Using PET-OMat-S in UPET, I searched for the pressure that brings the mean nearest-neighbour distance of Al2GaInO6 (R3) to 1.9318 Å, within 0.0008 Å. The settings are limited to 0, 2, 4 and 6 GPa, so any run has to use one of them.

I began with a run at 6 GPa and got 1.9213 Å. The current value is too low. Pressure usually brings the atoms closer together, so I chose 4 GPa as the next setting. It gave 1.9266 Å. Drawing a straight line through the last two results, I expected the target near 2.0 GPa. The closest setting I could use was 2 GPa, which gave 1.9322 Å. Since this lies within the tolerance, no further runs were needed. The search took three runs in total.